### Matching a required net spin moment per atom within films with (100) faces

Which of 9 films with (100) faces has a net spin moment per atom of 0.30 μB, within 0.03 μB? The net spin moment per atom is calculated with PBEsol in VASP for one candidate at a time.

The following table reports the density of states near the Fermi level of each candidate from earlier calculations.

```
candidate         crystal structure                    film  DOS within 0.2 eV of the Fermi level (states/eV per atom)
Ni5Pt(100)                     C2/m                   6.1 Å                                                      1.847
La2Co2Se2O3(100)             I4/mmm                   6.0 Å                                                      0.490
LaMnAs(100)                       –  8 Å, La at the surface                                                      0.896
Mn2CuSn(100)                   Ama2                   4.3 Å                                                      1.081
Zn2CdRu(100)                      –  7 Å, Cd at the surface                                                      0.614
CoNi3(100)                   I4/mmm                   5.2 Å                                                      1.514
Ni3Pd2(100)                    C2/m                   3.7 Å                                                      1.766
Tl2NiSnTe4(100)               I-42m                   4.2 Å                                                      0.874
Ni2Pd(100)                     Immm                   6.5 Å                                                      1.805
```

Within films with (100) faces, earlier results link a higher density of states near the Fermi level to a larger net spin moment per atom in most cases. The candidates are chosen accordingly.

The first candidate is CoNi3(100), with a net spin moment per atom of 0.98 μB.

This result is too high, so the next candidate has a lower density of states near the Fermi level: Tl2NiSnTe4(100), with 0.874 states/eV per atom. It gives 0.25 μB.

From a linear estimate, the target corresponds to a density of states near the Fermi level of about 0.918 states/eV per atom. The search continues with LaMnAs(100), whose density of states near the Fermi level of 0.896 states/eV per atom is nearest, and obtains 0.53 μB.

After three runs, the search is closed without a result. The rule used to guide it, combined with the values found, requires a density of states near the Fermi level between 0.874 states/eV per atom and 0.896 states/eV per atom, and none of the candidates not yet tried lies in that range. Of the crystals computed, Tl2NiSnTe4(100) came closest, with 0.25 μB.